Control of the band gap of Nb2O5 (Pmmn) by the biaxial strain in the (001) plane

We ask at which biaxial strain in the (001) plane the band gap of Nb2O5 (Pmmn) reaches 2.157 eV within 0.020 eV, and answer this with PBE calculations in SIESTA. We compute this quantity only at -1.2, 0, +1.2 and +2.4 %.

We start at +2.4 % and obtain 1.934 eV. The search starts at one end of the range, where the value turns out too low. The remaining settings all lie on one side, and the run with 0 % returns 2.169 eV. This result lies within the tolerance, and the search ends. Interpolating between the runs places a value of exactly 2.157 eV at about +0.12 %.